### Tuning the minimum direct gap of LaAlO3 (cubic perovskite) by strain along [110] under uniaxial stress

For LaAlO3 (cubic perovskite), the minimum direct gap depends on the strain along [110] under uniaxial stress. Using LDA in Quantum ESPRESSO, we search for the strain along [110] under uniaxial stress that gives 3.454 eV, within 0.020 eV. Consider only 0, +1, +2 and +3 %, since runs at any other setting are not possible here.

The run at 0 % returns 3.562 eV. The first value is too high, and it was obtained at an end of the range. Only one direction is left. Setting +2 % gives 3.329 eV. A linear estimate based on the last two runs gives about +0.9 %. At +1 %, the nearest available setting, the result is 3.446 eV. The result is within the tolerance of the target value, so no further run is needed. The search took three runs.